This section seeks the strain along [010] under uniaxial stress that brings the uniaxial stress of Nb2VNi (Ama2) to 3.290 GPa within 0.300 GPa, using a series of r2SCAN calculations in the unnamed plane-wave code. The set of settings at which calculations were possible is limited to -1.6, -0.8, +0.8 and +1.6 %.

Calculated at −0.8 %, the value is −1.631 GPa. The search has so far produced a value that is too low. As more stretching needs more tensile stress, the next run is made at +1.6 %, which returns 3.211 GPa. This value meets the target of 3.290 GPa within the tolerance, so no further runs are required.